Among 9 crystals of two elements, I am looking for one with a density of 8.787 g/cm³, within 0.200 g/cm³. I calculate the density one candidate at a time with revPBE in VASP 6.6.1. The following table lists the known mean atomic mass for each candidate.

| candidate | structure | mean atomic mass (u) |
|---|---|---|
| Li2Se | antifluorite | 31.0 |
| TlCl | rock salt | 119.9 |
| BaO2 | I4/mmm | 56.4 |
| SiO2 | P6_422 | 20.0 |
| AlN | wurtzite | 20.5 |
| MoSi2 | P6_222 | 50.7 |
| PbO2 | rutile | 79.7 |
| SnSe | Pnma | 98.8 |
| Ta3Cu | I4/mmm | 151.6 |

Earlier results for crystals of two elements show that those with a higher mean atomic mass mostly have a higher density, and I used this to guide my choice. I started with MoSi2. Its density comes out as 6.169 g/cm³. Since the result is too low, I moved to PbO2, whose mean atomic mass is higher at 79.7 u. The result is 8.716 g/cm³. This meets the target: PbO2 gives 8.716 g/cm³, after two runs in total.